Among 14 crystals of two elements, we are looking for a minimum direct gap of 8.421 eV, within 0.300 eV, calculating one candidate after another with rSCAN in Quantum ESPRESSO. Before these calculations, we relaxed all structures with PBE.

Each candidate's mean atomic mass is known in advance, and the list is below.

```
candidate	mean atomic mass (u)
La2O3 (P-3m1)	65
SiO2 (P3_221)	20
SiO2 (C222_1)	20
SiO2 (fluorite)	20
SiO2 (Pna2_1)	20
MoSi2 (P6_222)	51
SiC (wurtzite)	20
SiO2 (P6_322)	20
TiC (zinc blende)	30
K2S3 (Cmc2_1)	35
WO3 (ReO3 type)	58
CO2 (Pna2_1)	15
BaF2 (fluorite)	58
CdS (NiAs type)	72
```

For crystals of two elements, past results suggest that a smaller minimum direct gap usually comes with a higher mean atomic mass. We pick candidates with that in mind. The search opens with WO3. Its minimum direct gap is 1.589 eV. To bring the value up to the target, we chose a crystal with a lower mean atomic mass, namely SiO2 (P3_221) at 20 u. The result is 6.487 eV. The result is below the target, so the next pick has a lower mean atomic mass. That is CO2, with 15 u, and it gives 8.593 eV. This is the one we were looking for, found after three runs.